At which strain along [111] under uniaxial stress does the transverse strain of BaSnO3 (cubic perovskite) come to -0.315 %, within 0.030 %? This question is answered here with CHGNet 0.3.0 calculations in the chgnet package. Only the settings -1, -0.5, +0.5 and +1 % were available for the runs.

At -1 %, the first calculation gives 0.335 %. Physics gives a clear hint here: a crystal that is stretched in one direction usually shrinks across it. With the value too high, the next setting to try was -0.5 %, and it produced 0.165 %. The last two runs give a straight line that meets the target at roughly +0.91 %, and the run at the closest available setting, +1 %, gives -0.318 %. That is within the tolerance, so this run concluded the search.